## On the biaxial strain in the (0001) plane required for a given mean nearest-neighbour distance of GaInSe2 (R3m)

Calculations with PBEsol+D3, performed in GPAW, are used to determine the biaxial strain in the (0001) plane at which GaInSe2 (R3m) attains a mean nearest-neighbour distance of 2.5522 Å, to within 0.0020 Å. The set of settings at which calculations were possible is limited to 0, +1, +2 and +3 %.

The starting point is 0 %, for which the calculation returns 2.5413 Å. At this stage the result is too low. It is known that stretching a crystal usually moves its atoms apart, and the search therefore moves to +1 %. This setting gives 2.5491 Å. The change was in the right direction but insufficient. Continuing in the same direction, a calculation at +3 % gives 2.5650 Å. Between +1 % and +3 % the value passes through the target. A calculation at +2 %, inside this range, gives 2.5569 Å. The search ends without a suitable setting. Although 2.5522 Å lies between the results for +1 % and +2 %, which are adjacent among the available settings, both fall outside the tolerance. Of these, +1 % comes closest, giving 2.5491 Å, and a straight line between the two results would reach the target near +1.4 %.